We look for the biaxial strain in the (0001) plane that brings the density of RhRu9 (P-6m2) to 12.79 g/cm³, within 0.03 g/cm³, using PBEsol calculations in VASP. Each candidate setting must come from this list: -3, -2, -1 and 0 %.

We start at 0 % and obtain 12.61 g/cm³. So far the result is too low, and physics points the way: stretching a crystal usually lowers its density. The search therefore tries -2 % and obtains 12.99 g/cm³. Drawing a straight line through the two latest points puts the target near -0.9 %. At -1 %, the nearest setting we can use, the value is 12.79 g/cm³. That is within the tolerance, so the search stops here.